Target mean nearest-neighbour distance for CaTl (CsCl type), varying the shear strain between [001] and [110]

Target: a mean nearest-neighbour distance of 3.3264 Å for CaTl (CsCl type), within 0.0030 Å, to be reached by adjusting the shear strain between [001] and [110]. Runs use PBE in VASP. The settings open to us are limited to 0, +1.12, +2.25 and +3.38 %.

Run one is at 0 % and gives 3.3813 Å. First run at an end of the range: too high. Remaining settings all lie on one side, and +1.12 % is next, with 3.3635 Å. Following a straight line through the last two runs, about +3.5 % should hit the target. At +3.38 %, the nearest setting available, the result is 3.3275 Å. Target reached within the tolerance after three runs, so no further runs are needed.